## Which of the crystals of space group C2/m that contain palladium has the shear modulus I want?

The question now is which of 13 crystals of space group C2/m that contain palladium has a shear modulus of 37.84 GPa, to within 0.90 GPa. I calculate the shear modulus with EAM in LAMMPS 22 Jul 2025, one candidate at a time. I start from the volume per atom of the candidates, which is known from earlier calculations:

| candidate | volume per atom (Å³) |
|---|---|
| Co3Pd4 | 13.4 |
| Ni3Pd | 12.0 |
| Ni4Pd | 11.8 |
| CoNi2Pd | 12.1 |
| CoPd5 | 14.2 |
| FeCo2Pd2 | 12.8 |
| Ni8Pd3Pt | 12.2 |
| FePd3 | 14.0 |
| Fe3Ni2Pd | 12.0 |
| Fe4NiPd2Pt | 12.7 |
| AgAu3Pd4 | 15.8 |
| Fe2PdPt | 12.9 |
| Au4Pd | 16.5 |

For crystals of space group C2/m that contain palladium, I know from earlier results that the shear modulus mostly falls as the volume per atom rises. Where I need a lower shear modulus, I pick a candidate whose volume per atom is larger. My first choice is Ni3Pd, with a result of 59.91 GPa. Too high, then. I move to AgAu3Pd4, whose volume per atom is larger at 15.8 Å³, and get 37.42 GPa. This is close enough to the target of 37.84 GPa, so I stop here with this crystal after two runs.